At which strain along [010] under uniaxial stress does the volume per atom of TaW2Mo (P2/m) come to 16.356 Å³, within 0.010 Å³? The search answers this with PBE calculations in CP2K. Calculations are available only at -2, -1, 0, +1 and +2 %.

The first run is at 0 %. It gives 16.416 Å³. A result that is too high calls for a change of setting. The change is chosen because stretching a crystal usually gives it more volume. -2 % is taken next. It yields 16.298 Å³.

The straight line through the last two points gives -1.0 %. The nearest possible setting is -1 %. There the value is 16.356 Å³. The target of 16.356 Å³ is reached within the tolerance. The search ends after three runs.